My aim in this section is to find the share of Si replaced by Ge at which CoNi2Si6 (Immm) attains a volume per atom of 15.3 Å³, to within 0.1 Å³. The calculations were done with MACE-MPA-0, using MACE. The available data are limited to the settings 0, 33.3, 50, 83.3 and 100 %.

I started the search at 100 %, where the value comes out as 15.7 Å³.

I began at one end of the range of settings, and the result there was too high. All remaining candidates lie on the opposite side, so the second run uses 83.3 %. It gives 15.3 Å³.

This meets the target of 15.3 Å³ within the tolerance, which concludes the search.